### Finding the share of Rh replaced by Ag that gives ScRh (CsCl type) the wanted mean nearest-neighbour distance

We want the share of Rh replaced by Ag at which ScRh (CsCl type) has a mean nearest-neighbour distance of 2.803 Å, within 0.008 Å. The calculations for this are done with LDA in Quantum ESPRESSO. For this question, the runs are limited to 0, 25, 50, 75 and 100 %. Other settings cannot be computed here.

We start at 100 % and get 2.890 Å. Here is what we know so far: the first run used the end of the range, and its value is too high. The remaining settings all lie on one side of it. Trying 75 % next, we get 2.848 Å. A straight line through the last two runs reaches the target at about 48 %. The nearest setting available is 50 %, and it gives 2.808 Å. That is close enough to the target of 2.803 Å, so the search stops here after three runs.